### YC2 (I4/mmm): finding the pressure that gives a chosen Fermi velocity

The question is which pressure gives YC2 (I4/mmm) a Fermi velocity of 9.618 ×10⁵ m/s, to within 0.030 ×10⁵ m/s. I answered it with r2SCAN calculations in VASP 6.6.1. Runs are only available at 0, 3, 6 and 12 GPa.

Starting at 12 GPa: 10.182 ×10⁵ m/s. The value from the first run, at the edge of the available settings, is too high. That leaves one direction only, and 3 GPa gives 9.770 ×10⁵ m/s. Drawing a straight line through the last two results gives about -0.3 GPa. At 0 GPa, the closest setting, the result is 9.607 ×10⁵ m/s. This is within the tolerance, and the search is done.